Calculations with WC in FLEUR MaX-R8.1, one candidate at a time, should find which of 10 crystals of space group R3m has a minimum direct gap of 1.6 eV within 0.1 eV. We use crystal structures that r2SCAN relaxed beforehand. For every candidate, we already know the mean atomic mass, listed here:

```
candidate   mean atomic mass (u)
GeTe                       100.1
Sc2AlIn2N5                  41.7
Zn2SeS                      60.4
NbInCS                      62.9
AlInAsP                     61.9
MgZnO2                      30.4
CdS                         72.2
ZnAlSbTe                    85.4
Si3Ge                       39.2
KGeI3                       98.5
```

The choice follows a trend from earlier results for crystals of space group R3m: those with a higher mean atomic mass mostly have a smaller minimum direct gap. The first candidate, KGeI3, gives 1.0 eV. The value falls short, so the search moves to a lower mean atomic mass. AlInAsP, at 61.9 u, returns 0.6 eV. With AlInAsP, the result departs from the target despite the rule of thumb, so the mean atomic mass alone does not settle it. A lower mean atomic mass should raise the value, so we try Si3Ge (39.2 u) and find 1.1 eV. Since the value is too low, we choose MgZnO2, with a lower mean atomic mass of 30.4 u. The calculation gives 1.6 eV. This crystal is therefore the one the search looks for.